The volume per atom of TaSbCl8 (Cmmm) as a function of pressure

We ask at which pressure the volume per atom of TaSbCl8 (Cmmm) reaches 26.3 Å³, within 0.1 Å³. PET-OMat-S+D3(BJ) calculations in UPET 0.3.1 answer this. Calculations are available only at 0, 0.5, 1, 1.5 and 2 GPa.

The first run, at 1.5 GPa, gives 25.1 Å³. So far the value is too low. The next setting is 1 GPa, chosen because pressure lowers the volume per atom. It gives 25.6 Å³. A straight line through the last two points meets the target near 0.30 GPa. We take 0.5 GPa, the nearest setting, which gives 26.3 Å³. The target is reached within the tolerance. In total, three runs were made.